### Screening crystals that contain zinc for a chosen mean nearest-neighbour distance

The task: among 9 crystals that contain zinc, find one with a mean nearest-neighbour distance of 2.4084 Å, give or take 0.0300 Å. Each candidate is calculated separately with PBEsol, using VASP 6.6.1.

For every candidate the mean atomic mass is already known. Here it is:

\begin{tabular}{lrr}
\hline
candidate & structure & mean atomic mass (u) \\
\hline
Hf2ZnPd & Heusler & 132.2 \\
LaZn2SnAs & P4/nmm & 92.7 \\
Zn3GaNi3Sb & Amm2 & 70.5 \\
MgZnGeO4 & Imma & 32.3 \\
Mg3ZnCd2Se3S3 & P31m & 58.0 \\
Zn2CuO3 & Cm & 40.4 \\
Na3LiZn2S4 & Imm2 & 33.5 \\
TiZnO3 & Imma & 32.2 \\
Zn3BiP & Pmm2 & 87.2 \\
\hline
\end{tabular}

Among crystals that contain zinc, a higher mean atomic mass has mostly gone with a larger mean nearest-neighbour distance in earlier results, which tells us where to look.

1. We start with LaZn2SnAs, which gives 2.7189 Å.
2. Since the result exceeds the target, the next candidate has a lower mean atomic mass. This is Mg3ZnCd2Se3S3 (58.0 u), which gives 2.4440 Å.
3. That's above the target. Next is Zn2CuO3, whose mean atomic mass is lower at 40.4 u, and it gives 1.9469 Å.

The search ends without finding a suitable crystal. By our rule and the values computed so far, the mean atomic mass should lie between 40.4 u and 58.0 u, yet none of the remaining candidates falls there. The closest result was for Mg3ZnCd2Se3S3, which gave 2.4440 Å.